## Screening crystals that contain tin for a given effective hole mass

To find an effective hole mass of 2.8 mₑ, within 0.1 mₑ, among 10 crystals that contain tin, I ran mBJ calculations in VASP 6.6.1 for one candidate after another. Before these calculations, the structures were relaxed with a different method, r2SCAN.

The band gap of each candidate is known from earlier calculations and is listed below.

```
candidate   structure  band gap (eV)
Si7Ge4Sn           Cm            0.7
Hf2Sn2SeS7         Cm            1.0
TiSnPb2O6       Fm-3m            3.3
HfSi2SnO8          Cm            4.5
SnS              Cmcm            0.7
Rb2SnPbF6      P4/mmm            3.1
Mg2GeSnAs4        I-4            1.4
WSnO5              C2            3.4
Si11Sn             C2            1.1
GeSn3Se4         Imma            0.7
```

As a guide, earlier results for crystals that contain tin suggest that a larger band gap usually goes with a larger effective hole mass, and candidates are chosen on that basis. Starting with TiSnPb2O6, the result is 0.7 mₑ. Too low, so HfSi2SnO8 was next, as its band gap of 4.5 eV is larger. The result was 2.8 mₑ. This crystal is accordingly the one that was being looked for, and no further candidates need to be examined.